Search for a target density among crystals of two elements

The question considered is which of 13 crystals of two elements reaches a density of 7.037 g/cm³, with a tolerance of 0.200 g/cm³. The density is computed candidate by candidate, with PBE in the unnamed code. The mean atomic mass, known for all candidates, is given in the table below.

| candidate | mean atomic mass (u) |
|---|---|
| CoH (rock salt) | 29.97 |
| Rh3Mo4 (Pm-3m) | 98.93 |
| WF3 (C2/m) | 60.21 |
| Zr2B3 (P-3m1) | 42.98 |
| Cu2H3 (P6/mmm) | 26.02 |
| YSi (rock salt) | 58.50 |
| AgSi2 (P4/mmm) | 54.68 |
| CsOs3 (Cu3Au type) | 175.90 |
| BP (Pmma) | 20.89 |
| PbO3 (I4/mmm) | 63.80 |
| Zr2Mo (antifluorite) | 92.80 |
| TiSi2 (Fddd) | 34.68 |
| GaAs5 (P6/mmm) | 74.06 |

For crystals of two elements, earlier results indicate that mean atomic mass and density mostly rise together. Candidates with a higher mean atomic mass are therefore expected to have a higher density. PbO3 is taken first. Its density comes out as 8.989 g/cm³. The value is above the target. Next comes a crystal with a lower mean atomic mass: Zr2B3, at 42.98 u. Its result is 5.406 g/cm³. The straight line through the two most recent results reaches the target at a mean atomic mass of about 52.46 u. AgSi2, whose mean atomic mass of 54.68 u is nearest, yields 3.647 g/cm³. The result for AgSi2 moved away from the target, contrary to the rule of thumb. The mean atomic mass therefore does not determine the outcome alone. Since the result is below target, WF3 is chosen for its higher mean atomic mass of 60.21 u. It gives 7.059 g/cm³. The search therefore ends with this crystal, having required four runs in total.